Among 11 crystals of space group P2_1 I want to find one with a mean nearest-neighbour distance of 2.42 Å, within 0.03 Å. The mean nearest-neighbour distance is computed with PBE in the unnamed plane-wave code for one candidate after another. The following table gives the mean atomic mass of the candidates, which is known beforehand.

| candidate | mean atomic mass (u) |
|---|---|
| CoPtSiGe | 88.68 |
| MgZnSi2N4 | 25.24 |
| Zr2TeSO2 | 62.35 |
| CoNiSiGe | 54.59 |
| InCo2Sb | 88.61 |
| AlGaCo2Cu2As2 | 61.44 |
| Ru2SiGe | 75.71 |
| SiGeN2O | 28.95 |
| Al2CoIr | 76.28 |
| CoPdSiGe | 66.52 |
| CrAlCuSb | 66.07 |

Earlier results tell me that, for crystals of space group P2_1, the mean nearest-neighbour distance mostly follows the mean atomic mass. This guides which candidate I try next.

1. The first candidate is AlGaCo2Cu2As2. It gives 2.35 Å.
2. Too low, then. I move to CoPdSiGe, whose mean atomic mass is higher at 66.52 u, and get 2.37 Å.
3. A straight line through the last two results puts the target at a mean atomic mass of about 79.22 u. Of the crystals left, Al2CoIr comes nearest, at 76.28 u, and it gives 2.44 Å.

This is close enough to the target of 2.42 Å, so I stop here with this crystal after three runs.